## Memo: share of Pb replaced by Ba needed to reach a target lattice parameter c for PbTiO3 (P4mm)

The task is to locate the share of Pb replaced by Ba at which PbTiO3 (P4mm) reaches a lattice parameter c of 4.255 Å, with a tolerance of 0.030 Å. Calculations were done with MACE-MPA-0 in MACE. Runs are available only at 0, 25, 50, 75 and 100 %.

Run 1 was made at 0 % and gave 4.901 Å.

Too high at the extreme setting means every candidate left lies on one side of it. The next run uses 50 % and returns 4.676 Å.

The trend is right but the step was too small, so 75 % was tried next, giving 4.273 Å.

This lies within tolerance of the target of 4.255 Å, and the search ends after three runs.

All runs described above are listed below in the order they were made.

| share replaced (%) | c (Å) |
|---|---|
| 0 | 4.901 |
| 50 | 4.676 |
| 75 | 4.273 |